Using PBE+D4 in VASP 6.6.1, we searched for the biaxial strain in the (0001) plane giving a volume per atom of 6.2 Å³ for BN (wurtzite), to within 0.1 Å³. Runs were possible only at -2.4, -1.2, 0, +1.2 and +2.4 %.

The search began at 0 %, with a result of 5.9 Å³.
+1.2 % came next and gave 6.0 Å³. It was chosen because the value had been too low and stretching a crystal usually gives it more volume.
From a straight line through the last two points, the target lay at about +3.6 %. The run at +2.4 %, the nearest setting, gave 6.2 Å³.
This was within the tolerance, and the search ended after three runs.